We seek the biaxial strain in the (0001) plane at which AlAs (wurtzite) has an in-plane stress of 4.395 GPa, to within 0.500 GPa, and determine it with rev-vdW-DF2 calculations in CP2K. Calculations are available only at the following settings: -3, -1.5, +1.5 and +3 %.

Starting at +1.5 %, we find 2.235 GPa.

It helps here to recall that more stretching needs more tensile stress. The value obtained so far is too low, so the next run uses +3 %, on the side this indicates, and yields 4.220 GPa. With this result inside the tolerance, the search is complete. It took two runs.